# Search among crystals of space group P-43m for a target volume per atom

The question was which of 11 crystals of space group P-43m came to a volume per atom of 23.8 Å³, within 0.6 Å³. Candidates were calculated one after the other with MACE-MPA-0+D3(BJ) in MACE. Candidates, with their mean atomic mass already known:

| candidate | mean atomic mass (u) |
|---|---|
| Ga3BN4 | 35 |
| Al3InAs4 | 62 |
| Ga4SbAs3 | 78 |
| CaMg7Si4 | 27 |
| In4PN3 | 67 |
| La4Pt4Bi3Sb | 174 |
| NbCu3Te4 | 99 |
| Cd4TeS3 | 84 |
| Al4AsN3 | 28 |
| AlGa3P4 | 45 |
| AlGa3Sb4 | 90 |

Among crystals of space group P-43m, a higher mean atomic mass had mostly gone with a larger volume per atom in earlier results. The search was steered by this. A first calculation on Ga3BN4 gave a volume per atom of 9.7 Å³. The last result was below the target. Next was NbCu3Te4, chosen for its higher mean atomic mass of 99 u, and it gave 25.2 Å³. From a straight line through the last two points, the target lay at a mean atomic mass of about 93 u. AlGa3Sb4, at 90 u, was the closest match left, and it gave 28.8 Å³. For AlGa3Sb4, the result moved away from the target, against the expected trend. The mean atomic mass alone did not settle it. The search was continued. To bring the value down toward the target, a lower mean atomic mass was tried: Al3InAs4, at 62 u, which gave 24.0 Å³. Its result lay within the tolerance, so this was the crystal looked for. The search ended after four runs.